# Which biaxial strain in the (001) plane yields the wanted volume per atom in Zr2HfTiO8 (Cmm2)

At what biaxial strain in the (001) plane does the volume per atom of Zr2HfTiO8 (Cmm2) reach 11.69 Å³, within 0.04 Å³? Calculations with PBEsol in VASP 6.6.1 answer this. The available settings are -4.5, -3, -1.5 and 0 %. No others can be computed.

Start at -1.5 %. This gives 11.78 Å³. Current value: too high. Because stretching a crystal usually gives it more volume, we move to -4.5 %. Result: 11.34 Å³. The target is crossed somewhere between -4.5 % and -1.5 %. A run at -3 % gives 11.56 Å³. No available setting works. The results for -3 % and -1.5 % straddle the target of 11.69 Å³, yet neither is within the tolerance. We report -1.5 %, which gives 11.78 Å³. A linear estimate places the target at about -2.1 %.

Below is every run so far, listed in order of execution.

\begin{tabular}{lr}
\hline
strain (\%) & volume per atom (Å³) \\
\hline
-1.5 & 11.78 \\
-4.5 & 11.34 \\
-3 & 11.56 \\
\hline
\end{tabular}